**Which of the point defects in crystals that contain nitrogen has the wanted change in volume per atom**

Our search covers 8 point defects in crystals that contain nitrogen. The target is a change in volume per atom of 2.9 % with a tolerance of 0.2 %. Each step is one calculation with GFN1-xTB in tblite 0.8.0.

Earlier calculations give the distance to the site's neighbours of each candidate. The table below lists these values.

```json
[
  {"candidate": "TiVCN", "crystal structure": "R3m", "defect": "14.3% O", "mean distance to neighbours (Å)": 2.09},
  {"candidate": "Ti2N", "crystal structure": "I4_1/amd", "defect": "Cl-doped, cell of 30 atoms", "mean distance to neighbours (Å)": 2.34},
  {"candidate": "Ti3CN2", "crystal structure": "P-3m1", "defect": "25% B", "mean distance to neighbours (Å)": 2.19},
  {"candidate": "B2AsN", "crystal structure": "C2/m", "defect": "12.5% O, +3% biaxial strain in the (010) plane", "mean distance to neighbours (Å)": 1.58},
  {"candidate": "Ti8CN3", "crystal structure": "P-4m2", "defect": "S-doped, cell of 24 atoms", "mean distance to neighbours (Å)": 2.32},
  {"candidate": "Ti6C5N", "crystal structure": "C2/m", "defect": "As-doped, cell of 36 atoms", "mean distance to neighbours (Å)": 2.37},
  {"candidate": "Ti7C3N4", "crystal structure": "R3m", "defect": "25% S", "mean distance to neighbours (Å)": 2.52},
  {"candidate": "Ti6CN5", "crystal structure": "C2/m", "defect": "P-doped, cell of 24 atoms", "mean distance to neighbours (Å)": 2.33}
]
```

Among point defects in crystals that contain nitrogen, a larger distance to the site's neighbours has mostly gone with a larger change in volume per atom in earlier results. This helps us decide which candidate to try.

First in line is TiVCN with 14.3% O. The calculated change in volume per atom is 0.3 %. The value is below the target. We therefore choose Cl-doped Ti2N, which has a larger distance to the site's neighbours of 2.34 Å, and obtain 3.7 %. A linear estimate from the last two results points to a distance to the site's neighbours of about 2.28 Å. Among the remaining crystals, S-doped Ti8CN3 is closest at 2.32 Å, and it yields 4.5 %. The result for S-doped Ti8CN3 moved away from the target, against the rule of thumb. So the distance to the site's neighbours is not all that matters. The search goes on. We are above the target, so the next crystal should have a smaller distance to the site's neighbours. Ti3CN2 with 25% B fits, with 2.19 Å, and gives 2.9 %. Ti3CN2 with 25% B gives 2.9 %, and the target is met. In all, four runs were needed.